Which of 12 crystals of space group I-42m has an elastic constant C44 of 63 GPa, within 2 GPa? To answer this, we calculate the elastic constant C44 with PBEsol in the unnamed code, one candidate at a time.

For each candidate, the mean nearest-neighbour distance is known from earlier calculations:

| candidate | mean nearest-neighbour distance (Å) |
|---|---|
| ScGaCu2S4 | 2.30 |
| TiZnCu2S4 | 2.27 |
| CdAg2SiTe4 | 2.63 |
| CdAg2SnTe4 | 2.75 |
| Ga4GeSb2Se | 2.51 |
| Mg2AlCuSe4 | 2.45 |
| Zn2GaAgS4 | 2.32 |
| HfZnGa2N4 | 1.98 |
| Zn2AlAuTe4 | 2.64 |
| GaCu2BS4 | 2.07 |
| AlCd2AgSe4 | 2.49 |
| CdAg2GeTe4 | 2.68 |

In earlier results for crystals of space group I-42m, the mean nearest-neighbour distance and the elastic constant C44 have mostly moved in opposite directions, so that a larger mean nearest-neighbour distance usually means a lower elastic constant C44. We follow this pattern when choosing the next candidate. Our first choice is HfZnGa2N4, and its elastic constant C44 turns out to be 87 GPa. This is too high, so a crystal with a larger mean nearest-neighbour distance comes next: TiZnCu2S4, with 2.27 Å. It gives 23 GPa. A linear estimate from the two most recent results suggests a mean nearest-neighbour distance of roughly 2.09 Å. The closest candidate left is GaCu2BS4, at 2.07 Å, which yields 62 GPa. This crystal therefore meets the target, and the search stops after three runs.